# Matching a desired band gap within a set of crystals of space group P6_3/mmc

Our question is which of 8 crystals of space group P6_3/mmc has a band gap equal to 1.904 eV, within a tolerance of 0.080 eV. We answer it by calculating one candidate at a time, with optB88-vdW in SIESTA 5.4.2. Before these calculations were made, the structures were relaxed with PBE.

For every candidate the mean atomic mass is already known, as listed in the following table.

```
candidate  mean atomic mass (u)
AlCuO2                       31
Ba3BAsO3                     68
Sr3BAsO3                     50
LiZrTa                       93
ScCd3                        96
La2Sn                       132
Ca3BAsO3                     32
NiMoP2                       54
```

It helps to know a trend seen in earlier results for crystals of space group P6_3/mmc: a higher mean atomic mass usually comes with a smaller band gap. We rely on this trend when picking candidates. Our starting candidate is Ca3BAsO3, whose band gap is found to be 2.276 eV. This is too high, so we next choose a crystal with a higher mean atomic mass: NiMoP2, whose mean atomic mass is 54 u. It gives 0.000 eV. The result falls short of the target. Following the rule of thumb, we move to a lower mean atomic mass and calculate Sr3BAsO3, whose mean atomic mass is 50 u. The result is 1.913 eV. This is the crystal we were looking for, and the search ends here after three runs.